We have 11 crystals of space group P4/nmm and want one whose density is 3.14 g/cm³, plus or minus 0.20 g/cm³. One candidate at a time, we calculate it with PBE in VASP.

The mean atomic mass of every candidate is known in advance, so here it is.

\begin{tabular}{lr}
\hline
candidate & mean atomic mass (u) \\
\hline
PdSbTe & 119 \\
MnSiO & 33 \\
Mg3ZrN & 36 \\
Cr & 52 \\
Al4Ni & 33 \\
ZrH & 46 \\
NaYC & 41 \\
LaNbF2 & 67 \\
LaAgS2 & 78 \\
NdHf & 161 \\
KZrN & 48 \\
\hline
\end{tabular}

For crystals of space group P4/nmm, the mean atomic mass and the density have mostly risen together in earlier results: a higher mean atomic mass, a higher density. That tells us where to look next.

The first candidate is LaAgS2, which gives 5.44 g/cm³. Too high. We go to a lower mean atomic mass and take Mg3ZrN, whose mean atomic mass is 36 u. That gives 3.23 g/cm³. So this crystal is the match, and the search ends after two runs.